The mean nearest-neighbour distance is calculated with RPBE in SIESTA for one candidate at a time, until one of 10 crystals that contain hafnium gives 2.42 Å within 0.02 Å.

Known values of the mean atomic mass for all candidates are as follows.

```
candidate,structure,mean atomic mass (u)
HfTiV2O8,P2,38.0
ZrHfO4,P2_1/c,55.6
HfC,zinc blende,95.3
Hf2WMoO10,Cm,56.9
HfVO4,P-4m2,48.9
Hf3TiO8,Cmmm,59.3
ZrHfWC,P-6m2,116.4
HfNi2Si2,I4/mmm,70.4
HfSi3O8,Cmmm,32.6
LiHf2,I4/mmm,121.3
```

The choice is guided by a trend seen in earlier results for crystals that contain hafnium: the mean atomic mass and the mean nearest-neighbour distance mostly rise together. First, LiHf2 is calculated. Its mean nearest-neighbour distance is 3.06 Å. Since the value is too high, HfNi2Si2 is calculated next for its lower mean atomic mass of 70.4 u. The result is 2.41 Å. With two runs made in total, this crystal is identified as the one sought.